Finding the strain along [100] under uniaxial stress at which SrZnPdGe2 (I-4m2) attains a chosen volume per atom

At what strain along [100] under uniaxial stress does SrZnPdGe2 (I-4m2) reach a volume per atom of 20.220 Å³, within 0.020 Å³? I addressed this with a series of PBE calculations in VASP 6.6.1. Calculations can be carried out only at the following settings: -1.5, 0, +1.5 and +3 %.

The first run, at 0 %, gave 20.391 Å³. Given that stretching a crystal usually gives it more volume, and that the value so far was too high, the appropriate next setting was -1.5 %. At this setting I found 20.227 Å³. With this value inside the tolerance, I stopped the search after two runs in total.